**Finding the share of La replaced by Y at which La2O3 (P-3m1) reaches a target lattice parameter a**

The goal is a lattice parameter a of 3.7720 Å for La2O3 (P-3m1), within 0.0200 Å, by adjusting the share of La replaced by Y. The runs below were done with r2SCAN in the unnamed plane-wave code. Of all the settings one might want, only 0, 25, 50, 75 and 100 % can actually be computed.

The first calculation is at 25 % and yields 3.8772 Å. That is too high, and from one run alone it is not clear which way to go, so a second run is made at 75 %. It gives 3.7200 Å.

From a straight line through the two most recent results, the target should be at about 58 %. The run at 50 %, as close as possible to that, gives 3.8155 Å. No setting hits the target. The target of 3.7720 Å lies between the results for 50 % and 75 %, which are neighbouring settings, but neither result is within tolerance. The closest is 50 %, with 3.8155 Å. A straight line between the two results reaches the target at about 61 %.